For CsPH2O4 (P2_1/m), the biaxial strain in the (001) plane is sought at which the strain normal to the plane comes to -1.2 %, with a tolerance of 0.1 %. Each run is a PBE calculation in VASP. Calculations are available only at -1.5, -0.75, +0.75 and +1.5 %.

Beginning at -0.75 %, the calculation returns 0.7 %.
So far the value is too high. It is known that a crystal that is stretched in a plane usually gets thinner across it. The next run accordingly used +0.75 % and obtained -0.7 %.
From a linear estimate through the last two points, the target lies at about +1.29 %. The next run therefore uses +1.5 % and gives -1.2 %.
This lies within the tolerance, and the search ends after three runs.

For reference, the runs described above are listed below in the sequence in which they were made.

```
strain (%)  normal strain (%)
-0.75                     0.7
0.75                     -0.7
1.5                      -1.2
```